Let's find, for Si (diamond), the pressure at which the band gap is 0.937 eV, allowing 0.007 eV either way. The calculations are done with G0W0@PBE in VASP 6.6.1. One thing to keep in mind is that the structures were relaxed beforehand with a different method, PBEsol. Here the choice is fixed in advance: a run is possible at 0, 2, 4, 6 and 8 GPa and at no other setting.

Our first run is at 0 GPa, and it returns 1.067 eV. Look at where we started: an end of the range, and the value was already too high. Only one direction is left, so we go to 4 GPa, which gives 1.000 eV. A straight line through the last two runs hits the target at about 7.8 GPa. The nearest available setting is 8 GPa, and there we get 0.933 eV. Close enough to 0.937 eV, and the search ends after three runs.